For B2SbAs (R3m), at which strain along [0001] under uniaxial stress does the elastic constant C33 come to 303 GPa within 3 GPa? This is settled by PBEsol calculations in Quantum ESPRESSO. We can run at -3, -1.5, 0, +1.5 and +3 % and at no other settings.

First run at +1.5 %: 272 GPa. Too low so far. A second run at +3 % is needed to see which way to move. Result: 254 GPa. On a straight line through the last two results, the target would lie at about -1.1 %. The nearest setting to hand is -1.5 %. It gives 302 GPa. This meets the target of 303 GPa to within the tolerance, and the search ends.

Full list of runs, earliest at the top:

| strain (%) | C33 (GPa) |
|---|---|
| 1.5 | 272 |
| 3 | 254 |
| -1.5 | 302 |